This part of the report searches 12 crystals that contain zirconium for one with a mean nearest-neighbour distance of 2.539 Å, within 0.030 Å, and the mean nearest-neighbour distance of each candidate is calculated in turn with MACE-MPA-0 in MACE. The table below lists the known mean atomic mass of all the candidates.

\begin{tabular}{lrr}
\hline
candidate & structure & mean atomic mass (u) \\
\hline
ZrSi3O8 & C2 & 25.3 \\
Zr2HfNbO8 & P2/m & 48.5 \\
CaCeZr2O7 & Imma & 43.1 \\
ZrRuP & P-62m & 74.4 \\
Zr2AlN & P6\_3/mmc & 55.9 \\
ZrSiPb2O6 & P4mm & 63.0 \\
ZrHfTa2O8 & Pmmm & 63.3 \\
Zr2Ni2SiGe3 & Pm & 68.2 \\
ZrSi4Ge4C & Imm2 & 50.6 \\
ZrCdO3 & cubic perovskite & 50.3 \\
ZrTi3Si3Ge & Pm & 49.0 \\
ZrSi2SnO8 & Pm & 32.8 \\
\hline
\end{tabular}

The choice of candidates was guided by earlier results for crystals that contain zirconium, which show that those with a higher mean atomic mass mostly have a larger mean nearest-neighbour distance as well.

Starting with ZrSi2SnO8, the mean nearest-neighbour distance comes out as 1.877 Å. Since the result is too low, I chose a crystal with a higher mean atomic mass next, namely Zr2Ni2SiGe3 (68.2 u), and it gives 2.485 Å. A linear estimate from the last two results places the target near a mean atomic mass of 71.3 u. Among the candidates left, ZrRuP is closest at 74.4 u, and its result is 2.550 Å. That is within the tolerance, which identifies this crystal as the one being searched for.